Among 13 crystals of space group P-3m1, a crystal is sought whose maximum zone-centre phonon frequency without LO shift equals 186.91 cm⁻¹, within 20.00 cm⁻¹. Each candidate is calculated in turn with r2SCAN+rVV10 in the unnamed code. Earlier calculations give the volume per atom of each candidate, as listed below.

| candidate | volume per atom (Å³) |
|---|---|
| Sr2Bi2Te5 | 36.91 |
| In2Ge2Te5 | 29.28 |
| Nb2SnS6 | 20.68 |
| Sc4GeTe7 | 29.45 |
| HfSeS | 23.77 |
| YIn2N3 | 13.17 |
| Ca2Bi2Te5 | 35.16 |
| YGa2N3 | 11.04 |
| Pb2Bi2Te5 | 35.22 |
| YAl2N3 | 10.29 |
| Li2SnN2 | 9.91 |
| NbSn3S8 | 22.66 |
| TiSnS4 | 21.28 |

Guided by earlier results for crystals of space group P-3m1, in which a larger volume per atom mostly came with a lower maximum zone-centre phonon frequency without LO shift, the search picks its candidates accordingly.

The first candidate is HfSeS, with a calculated maximum zone-centre phonon frequency without LO shift of 324.15 cm⁻¹. A larger volume per atom is needed after this high result, and Sc4GeTe7, at 29.45 Å³, is calculated next, giving 253.72 cm⁻¹. A linear estimate puts the target at a volume per atom of about 34.84 Å³. Of the remaining crystals, Ca2Bi2Te5 is nearest, at 35.16 Å³, and it yields 202.19 cm⁻¹. In total three runs were needed to find the crystal that was looked for.